The aim is to find, among 15 crystals that contain oxygen, a crystal whose density is 6.02 g/cm³ to within 0.20 g/cm³. Candidates were calculated one after another using SevenNet-0+D3(BJ) in SevenNet 0.13.0. The following table gives the previously known mean atomic mass for every candidate.

| candidate | mean atomic mass (u) |
|---|---|
| Ca6SiGeO2 (P4/mmm) | 37.3 |
| SrO (rock salt) | 51.8 |
| Zr2TiPb3O9 (Pm) | 66.4 |
| Li6PBrO5 (F-43m) | 17.9 |
| LiAlO2 (P4_12_12) | 16.5 |
| NaLiTa2O6 (Pmm2) | 48.8 |
| BaSrTi2O6 (Cm) | 41.7 |
| GeO2 (rutile) | 34.9 |
| Ba4Zr2HfPbO12 (I4/mmm) | 65.5 |
| SrCaHf2O6 (P4/mmm) | 58.1 |
| LuAlO3 (I4/mcm) | 50.0 |
| LiBiO3 (R-3) | 52.8 |
| ZrGePb2O6 (Amm2) | 67.4 |
| InCuO2 (R-3m) | 52.6 |
| MgZnCo4O8 (F-43m) | 32.4 |

Within crystals that contain oxygen, the mean atomic mass and the density have mostly risen together in earlier results, those with a higher mean atomic mass having a higher density. The next candidate is chosen accordingly. The value obtained for Ba4Zr2HfPbO12, the starting candidate, is 7.15 g/cm³. The value lies above the target. SrCaHf2O6, whose mean atomic mass is lower at 58.1 u, is therefore calculated next and gives 6.99 g/cm³. The next candidate is LuAlO3, selected for its lower mean atomic mass of 50.0 u, since the previous value was too high. Its result is 8.49 g/cm³. Contrary to the rule of thumb, the result for LuAlO3 moved away from the target, so the mean atomic mass is evidently not the only factor. The search continues. As the result exceeds the target, the search moves to a lower mean atomic mass. The next candidate, MgZnCo4O8 (32.4 u), yields 5.64 g/cm³. Linear estimate from the last two results: a mean atomic mass of about 34.7 u. The closest remaining candidate is GeO2, at 34.9 u. It gives 6.05 g/cm³. With 6.05 g/cm³, GeO2 reaches the target of 6.02 g/cm³ after five runs.